The question here is at which strain along [001] under uniaxial stress the mean nearest-neighbour distance of ReW3S8 (Pmm2) reaches 2.3980 Å, within 0.0003 Å. We answer it with calculations using PBE+D3(BJ) in the unnamed plane-wave code. Calculations are available only at the following settings: -2.4, -1.2, 0, +1.2 and +2.4 %.

At -1.2 %, the first run gives 2.3935 Å. At this point the result is too low. It is known that stretching a crystal usually moves its atoms apart. The search therefore continues with 0 %, and the value becomes 2.3981 Å. With this result the target of 2.3980 Å is met, and the search ends.